# Search among crystals of 5 elements for a target mean nearest-neighbour distance

We set out to find which of 15 crystals of 5 elements has a mean nearest-neighbour distance of 2.48 Å, within 0.03 Å, calculating the mean nearest-neighbour distance with MACE-MPA-0 in MACE for one candidate at a time.

The mean atomic mass of every candidate is already known and is listed in the table below.

```
candidate               mean atomic mass (u)
BaSrHfSnO6 (P4/mmm)                    61.81
Al2In4B2Sb3As5 (Amm2)                  79.67
BaSr2Sn4PbO12 (P4/mmm)                 59.33
SrCaHfSnO6 (Pmmm)                      52.09
Na2Li2Ta3NbO12 (R3)                    44.38
Al2Ga2SiCO2 (P3m1)                     33.19
AlGaIn6Te7S (Cm)                      106.93
Ca2Si2AsP2Cl3 (Cm)                     37.95
Al2Ga2In2SbAs5 (C2)                    76.62
MgZn2HgSe2S2 (Ima2)                    72.21
Al2Ga2SbAs2P (Aem2)                    62.00
GaIn3SbAs2P (Pm)                       89.60
GaCuHg2Se3S (P1)                      100.43
BaLi2MgP2O8 (P-3)                      26.10
CsRbCa2Y2Te6 (Amm2)                   103.50
```

Since earlier work on crystals of 5 elements found that a higher mean atomic mass usually accompanies a larger mean nearest-neighbour distance, the candidates were chosen with this in mind.

A first calculation, for SrCaHfSnO6, yielded a mean nearest-neighbour distance of 2.22 Å. Since the value lay below the target, the next candidate was MgZn2HgSe2S2, which has a higher mean atomic mass of 72.21 u, and its calculation returned 2.45 Å. That matches the target of 2.48 Å, and the search was complete.